**Finding a crystal with a given effective hole mass among crystals of space group I4/mmm**

The target is an effective hole mass of 0.411 mₑ with a tolerance of 0.060 mₑ, among 8 crystals of space group I4/mmm. Calculations use PBEsol in CP2K 2026.2, one candidate at a time. The calculations start from structures that had already been relaxed with r2SCAN.

Known band gaps from earlier calculations, one per candidate:

| candidate | band gap (eV) |
|---|---|
| KAgO | 1.48 |
| Ca4As2O | 1.09 |
| SrTa2Bi2O9 | 2.15 |
| MgSc2O4 | 2.43 |
| Cs2InAgCl2F4 | 1.97 |
| La2MgO4 | 2.29 |
| Sr4As2O | 1.06 |
| Sr2Ca2As2O | 1.14 |

In earlier results on crystals of space group I4/mmm, the effective hole mass was mostly larger for those with a larger band gap. This trend guides the choice.

The search starts with La2MgO4, which yields 1.813 mₑ. This is too high, so the next candidate has a smaller band gap: KAgO, at 1.48 eV. It gives 3.053 mₑ. The rule of thumb fails for KAgO, whose result is further from the target. Since the band gap does not tell the whole story, the search continues. Since the value exceeds the target, we pick Sr4As2O, with a smaller band gap of 1.06 eV. Its result is 0.318 mₑ. A straight line through the two latest results reaches the target at a band gap near 1.07 eV. Ca4As2O has the closest band gap of the remaining crystals, 1.09 eV, and yields 0.404 mₑ. The result meets the target, so this crystal ends the search.